Question: at which biaxial strain in its plane does BN (single layer) reach a maximum zone-centre phonon frequency without LO shift of 1249.3 cm⁻¹, to within 8.0 cm⁻¹? The answer comes from r2SCAN calculations run in VASP. Runs exist for 0, +0.8, +1.6 and +2.4 % and for no other settings.

At 0 %, the first result is 1362.4 cm⁻¹.

An extreme setting was tried first. The value there is too high. Only one direction is left open. Setting +0.8 % is run next. It yields 1318.3 cm⁻¹.

A linear estimate from the last two runs points to about +2.05 %. We use +2.4 %, the closest setting available, and get 1233.3 cm⁻¹.

The results at +0.8 % and +2.4 % bracket the target, so +1.6 % is next. It gives 1275.3 cm⁻¹.

No setting hits the target of 1249.3 cm⁻¹. The results for +1.6 % and +2.4 %, which are neighbours, lie on either side of it, but neither is within the tolerance. The closer of the two is +2.4 %, with 1233.3 cm⁻¹. A straight line between the two results reaches the target at about +2.10 %.

All runs mentioned so far are collected below, in the order they were carried out.

```
strain (%)  max. phonon at Γ, no LO shift (cm⁻¹)
0                                         1362.4
0.8                                       1318.3
2.4                                       1233.3
1.6                                       1275.3
```